I want to find, among 11 crystals of two elements, one with a volume per atom of 21.40 Å³, within 0.70 Å³. I compute the candidates one after another with PBE in VASP 6.6.1. The table lists the known mean atomic mass of each candidate.

```
candidate,structure,mean atomic mass (u)
Cd4O3,P-62m,71
TaF4,Pm-3m,51
Ba4Er,I-43m,143
ZrH,WC type,46
AlP,P6_3/mmc,29
InSb,WC type,118
Al3Rh2,Pn-3m,57
Sn4H,Im-3m,95
MoS,WC type,64
AlCu2,P4/mmm,51
GaP,wurtzite,50
```

In earlier results for crystals of two elements, the ones with a higher mean atomic mass have mostly shown a larger volume per atom. This guides which candidate I try next.

1. The first candidate is MoS, which gives 14.60 Å³.
2. Since the result falls short of the target, I choose Cd4O3, with a higher mean atomic mass of 71 u. It yields 21.48 Å³.

That matches the target of 21.40 Å³ within the tolerance, and I stop after two runs.